# Finding the pressure that gives RuMo3 (P2_1/m) a set mean nearest-neighbour distance

At which pressure does the mean nearest-neighbour distance of RuMo3 (P2_1/m) come to 2.6308 Å, within 0.0010 Å? We find out with PBEsol in VASP. We can run the calculation only at 0, 3, 6 and 12 GPa.

At 3 GPa the calculation gives 2.6373 Å.
Here pressure usually brings the atoms closer together. Our result is too high, so 12 GPa is the sensible next step. It yields 2.6201 Å.
We draw a straight line through the last two results. It hits the target near 6.4 GPa. We run at 6 GPa, the closest setting, and get 2.6312 Å.
The result is within the tolerance, so no further run is needed.